Which of these 13 crystals that contain scandium has a mean nearest-neighbour distance of 1.877 Å, within 0.040 Å? We'll check them one by one, using PET-OMAD-S in UPET 0.3.1. We don't have to calculate the mean atomic mass. It's already known for every candidate:

```
candidate    structure  mean atomic mass (u)
Sc7GaN8           Cmmm                    31
ScTaCdAs          Pmmn                   103
Sc6AlGa3N10       Amm2                    32
ScAl3N4             Cm                    23
Sc4Cu3Ag         Im-3m                    60
ScSn3         P6_3/mmc                   100
YSc2In2N5         R-3m                    48
Ba2ScNbO6       P4/mmm                    51
Sc2TaBiN4        P-6m2                    67
ScPb2AsS6        Fm-3m                    73
ScVSi2          Pmn2_1                    38
Sc4Co7Ge6        Im-3m                    60
Sc2GaCu3O6        C2/m                    37
```

In crystals that contain scandium, earlier results link the two. A higher mean atomic mass mostly means a larger mean nearest-neighbour distance. We let that steer the choice. For ScSn3, the mean nearest-neighbour distance is 3.106 Å. That's our starting point. That's above the target. We go for a lower mean atomic mass: ScAl3N4, with 23 u. Result: 1.912 Å. This crystal fits. The search ends here.